The question here is which of 12 crystals that contain bromine has a maximum zone-centre phonon frequency without LO shift of 132 cm⁻¹, within 20 cm⁻¹. The maximum zone-centre phonon frequency without LO shift is calculated for one candidate at a time with PET-MAD-S 1.6 in UPET 0.3.1. Earlier calculations give the mean nearest-neighbour distance of each candidate, as listed below.

```
candidate  structure  mean nearest-neighbour distance (Å)
LiCuHBr          R3m                                 1.93
Zn2IBr3        P-6m2                                 2.57
NaCaLaBr6       P312                                 2.93
CsBr       CsCl type                                 3.75
Ag2BrF          R-3m                                 2.60
Ga4Br7          R-3m                                 2.57
SrCaPBr       P4/mmm                                 2.94
SrSbBr          Fdd2                                 3.04
CsSnI2Br      P4/mmm                                 3.26
Cu3Br4F2      I4/mmm                                 2.16
NaLiBr2       P4/mmm                                 2.87
In2BrCl       P4/mmm                                 3.35
```

Among crystals that contain bromine, a larger mean nearest-neighbour distance has mostly gone with a lower maximum zone-centre phonon frequency without LO shift in earlier results, and the choice of candidates follows this.

The first candidate is Zn2IBr3, with a maximum zone-centre phonon frequency without LO shift of 182 cm⁻¹. Next comes Ag2BrF, chosen for its larger mean nearest-neighbour distance of 2.60 Å because the last result was too high, and it yields 168 cm⁻¹. Since the value is too high, a crystal with a larger mean nearest-neighbour distance is chosen next. This is NaLiBr2, with 2.87 Å, and it gives 188 cm⁻¹. With NaLiBr2, the result departs from the target rather than approaching it, so mean nearest-neighbour distance does not account for everything. The search proceeds. Next comes NaCaLaBr6, chosen for its larger mean nearest-neighbour distance of 2.93 Å because the last result was too high, and it yields 180 cm⁻¹. With the value too high, SrCaPBr follows, having a larger mean nearest-neighbour distance of 2.94 Å. It gives 219 cm⁻¹. The result for SrCaPBr moved away from the target, against the rule of thumb, so mean nearest-neighbour distance is not all that counts. The search continues. To bring the value down, the next candidate is SrSbBr, whose mean nearest-neighbour distance is larger at 3.04 Å. The result is 126 cm⁻¹. Here the tolerance is met, and this crystal is the one that was looked for.